**Finding the biaxial strain in the (001) plane that gives Ti5SnN6 (C2/m) a chosen density of states near the Fermi level**

The aim was to find the biaxial strain in the (001) plane that brings the density of states near the Fermi level of Ti5SnN6 (C2/m) to 0.482 states/eV per atom, within 0.005 states/eV per atom. I calculated it with LDA in SIESTA. I had relaxed the crystal structures with PBE before these calculations. I can only run the calculation at the following settings: 0, +1.5, +3 and +4.5 %.

The first run, at 0 %, gives 0.450 states/eV per atom.

The first run was at an extreme setting and gave a value that was too low. Only settings on one side of it remain, so I continued with +3 %, which gives 0.513 states/eV per atom.

A straight line through the last two runs reaches the target at about +1.5 %. The nearest setting available is +1.5 %, which gives 0.482 states/eV per atom.

The result meets the target of 0.482 states/eV per atom within the tolerance, so the search ends after three runs.